Of 10 crystals that contain chlorine, one with a mean nearest-neighbour distance of 2.2262 Å, within 0.0300 Å, is sought. Each candidate is calculated in turn with PBE in VASP.

Candidates and their known mean atomic mass:

```
candidate,structure,mean atomic mass (u)
SrCl2,Pnnm,53
Cs2KScCl6,Fm-3m,56
MgCuPCl,Pmm2,39
Sc2PBr2Cl,Pmmm,53
Cs2HfI3Cl3,R3m,103
CuAu2Br2Cl,P3m1,109
Ag2ClF,P4/mmm,68
CoNiPCl,P3m1,46
Cd2PCl,R-3m,73
LiPdClO6,P312,27
```

Among crystals that contain chlorine, a higher mean atomic mass has mostly gone with a larger mean nearest-neighbour distance in earlier results. The choice of candidate follows this trend.

First, Ag2ClF. Result: 2.5630 Å.

Too high. Next candidate, lower in mean atomic mass: CoNiPCl (46 u), with 2.2152 Å.

This crystal is the one sought, and the search ends.